# Finding the biaxial strain in the (110) plane that gives Ti4Co5Ni (P4/mmm) a target volume per atom

Calculations with PET-OMat-S in UPET 0.3.1 are used to find at which biaxial strain in the (110) plane the volume per atom of Ti4Co5Ni (P4/mmm) comes to 12.855 Å³, within 0.020 Å³. Runs are possible only at -1, -0.5, 0, +0.5 and +1 %.

We start at -0.5 %. The result is 12.609 Å³. The current result is too low. It is known that stretching a crystal usually gives it more volume. This points to 0 %, which gives 12.688 Å³. A linear estimate from the last two runs puts the target near +1.06 %. We run at +1 %, the closest setting, and get 12.851 Å³. That is close enough to 12.855 Å³. No further runs are needed.